At which pressure does the change in volume per atom of FeNi3 (R-3m) come to −2.635 %, within 0.200 %? This is answered with calculations in LAMMPS, using EAM. We can run calculations at the following settings only: 3, 6, 9 and 12 GPa.

The first run is at 12 GPa. It gives −4.902 %. The first run was made at a setting at one end of the range, and its value was too low, so only settings on one side remain. The next run therefore uses 9 GPa, which gives −3.812 %. The last two runs define a straight line. That line meets the target at about 5.8 GPa. The next run is at the nearest available setting, 6 GPa, and gives −2.642 %. The result lies within the tolerance. The search took three runs in total.